To find the share of I replaced by Br at which NaI (rock salt) has an entropy at 298 K of 44.76 J/(K·mol of atoms) (within 0.50 J/(K·mol of atoms)), I ran a series of PET-OMAD-S calculations in UPET 0.3.1. Calculations can only be run at the following settings: 0, 25, 75 and 100 %.

At 100 %, the calculation gives 43.35 J/(K·mol of atoms).

An extreme setting was used first, and the value it produced is too low. The remaining options are all on one side, so the next run is at 75 %, with the result 45.70 J/(K·mol of atoms). Between 75 % and 100 %, two adjacent settings, the result passes the target of 44.76 J/(K·mol of atoms), but neither lies within the tolerance. The search therefore concludes without a match. The nearest result is that of 75 %, at 45.70 J/(K·mol of atoms), and a straight line between the two results suggests the target would be reached at approximately 85 %.